For Co2CuPtO4 (P2/c), the mean nearest-neighbour distance depends on the pressure. Using r2SCAN in VASP 6.6.1, we search for the pressure that gives 1.8913 Å, within 0.0007 Å. Consider only 0, 2, 4 and 6 GPa, since runs at any other setting are not possible here.

The run at 0 GPa returns 1.9056 Å.

The value so far is too high. Since pressure usually brings the atoms closer together, the next setting is 2 GPa. It gives 1.9007 Å.

Drawing a straight line through the last two results puts the target near 5.8 GPa. The closest setting available is 6 GPa. It gives 1.8915 Å.

This lies within the tolerance, and the search ends.